The question is which of 11 films that contain aluminium has a band gap of 2.2 eV, within 0.2 eV. The band gap is calculated with PBEsol in VASP 6.6.1, one candidate after the other. Below is the mean nearest-neighbour distance for each candidate. These values come from earlier calculations.

```
candidate           crystal structure                     film  mean nearest-neighbour distance (Å)
Al2GaIn3As3P3(010)                 Cm                   18.4 Å                               2.4207
AlGaAsP(11-20)                   P3m1                    3.9 Å                               2.3348
AlP(11-20)                   wurtzite                    9.7 Å                               2.3361
Al3In2N5(001)                       –  10 Å, In at the surface                               2.0281
Al2GaPt3(001)                       –   7 Å, Ga at the surface                               2.5251
ScAlO3(11-20)                     R3c                   10.1 Å                               1.8979
Al3GaSb4(11-20)                   R3m                    8.7 Å                               2.6544
Ti2AlCu(110)                     Pmmm                    4.6 Å                               2.5601
Al2O3(0001)                      R-3c                   10.9 Å                               1.8083
YAl2N3(110)                    Cmc2_1                   10.0 Å                               1.9224
Al3NiCu(11-20)                  P-3m1                    8.1 Å                               2.4087
```

Among films that contain aluminium, a larger mean nearest-neighbour distance mostly goes with a smaller band gap. Earlier results show this, and the search uses it.

We start with Al3In2N5(001). It gives 0.4 eV.

Too low. We pick a candidate with a smaller mean nearest-neighbour distance, Al2O3(0001) (1.8083 Å). The result is 4.8 eV.

A straight line through the last two results puts the target at a mean nearest-neighbour distance of about 1.9382 Å. Among those left, YAl2N3(110) comes nearest (1.9224 Å). It gives 2.1 eV.

This crystal meets the target of 2.2 eV. The search ends here.